Searching among films that contain aluminium for a given electron affinity

The question is which of 11 films that contain aluminium has an electron affinity of 4.60 eV to within 0.08 eV. The electron affinity is obtained candidate by candidate from PBE+D4 calculations in VASP. All structures had been relaxed with PBE before the properties were calculated with a different method.

For reference, the table lists the band gap of each candidate, taken from earlier calculations.

| candidate | crystal structure | film | band gap (eV) |
|---|---|---|---|
| Al5As3P2(11-20) | R3m | 6.0 Å | 0.36 |
| KAlClF3(100) | – | 7 Å, Cl at the surface | 5.13 |
| AlGaIn2N4(010) | Cm | 8.4 Å | 0.79 |
| KAlF4(100) | – | 7 Å, F at the surface | 6.37 |
| Al2O3(100) | C2/m | 17.4 Å | 4.29 |
| KAlBrF3(100) | – | 7 Å, Br at the surface | 4.44 |
| LiAlS2(11-20) | R3m | 7.6 Å | 2.61 |
| AlAs(110) | zinc blende | 12.2 Å | 1.03 |
| AlAgTe2(11-20) | R-3m | 8.2 Å | 2.14 |
| AlBN2(010) | – | 10 Å, Al at the surface | 2.12 |
| Al2Ga2InSb5(11-20) | R3m | 8.9 Å | 0.75 |

Since earlier results for films that contain aluminium show that a larger band gap mostly comes with a smaller electron affinity, we choose the next candidate with this in mind.

The search starts with AlBN2(010), for which the result is 3.11 eV.

Since the result is below the target, we turn to a crystal with a smaller band gap, namely Al5As3P2(11-20) (0.36 eV). It gives 5.06 eV.

A straight line through the last two results puts the target at a band gap of about 0.78 eV. Of the candidates left, AlGaIn2N4(010) comes nearest with 0.79 eV, and it gives 4.55 eV.

This is the crystal we were looking for, so the search ends here after three runs.